The question considered here is at which pressure the change in volume per atom of ZrTiTa2Si2 (Amm2) reaches -7.60 %, to within 0.30 %. It is answered by calculations with PET-MAD-S 1.6 in UPET. Only the settings 3, 6, 9 and 12 GPa are accessible to calculation.

A first calculation at 3 GPa yields -2.20 %. The next run uses 6 GPa and gives -4.17 %. It was chosen because the first run, at a setting at one end of the range, had given a value that was too high, which left only settings on one side. On a linear estimate from the preceding two runs, the target should be met near 11.2 GPa. The next run is at 12 GPa, the nearest setting available, and gives -7.58 %. This value lies within the tolerance, so no further runs are needed.